**Which of the crystals that contain gallium has the wanted longitudinal speed of sound**

So here's the problem: of 8 crystals that contain gallium, which one has a longitudinal speed of sound of 6.54 km/s, to within 0.10 km/s? We'll compute the longitudinal speed of sound one candidate at a time, with PBEsol in the unnamed code.

We can start from what earlier calculations tell us, namely the volume per atom of each candidate:

| candidate | volume per atom (Å³) |
|---|---|
| AlGaIn2Sb4 (P-4m2) | 31.604 |
| LiGaSe2 (I-42d) | 23.005 |
| Sc3GaIn2N6 (C2/m) | 11.343 |
| Sc2GaAg (P4/mmm) | 18.886 |
| Ga4SbAsP2 (I-42m) | 22.648 |
| ZnGa2SnN4 (I-42m) | 12.336 |
| ThGa (Cmcm) | 24.733 |
| Ga2Cu2Se3S (C2) | 20.616 |

So for crystals that contain gallium, the earlier results suggest a rule: when the volume per atom is larger, the longitudinal speed of sound is mostly lower. We use that to pick candidates.

The first candidate is Ga4SbAsP2, which gives 5.11 km/s.

Since that's too low, we look for a smaller volume per atom. For Sc2GaAg the volume per atom is 18.886 Å³, and the result is 4.91 km/s.

Against what the rule of thumb suggests, Sc2GaAg takes us further from the target, which shows the volume per atom isn't the whole story. We're under the target, so the next candidate should have a smaller volume per atom. Sc3GaIn2N6 has 11.343 Å³, and it comes out at 7.40 km/s.

Using a straight line through the two latest results, we'd want a volume per atom of about 13.948 Å³. Among those left, ZnGa2SnN4 is nearest at 12.336 Å³, and its result is 6.61 km/s.

Since the result is within the tolerance of the target value, this is the crystal we wanted.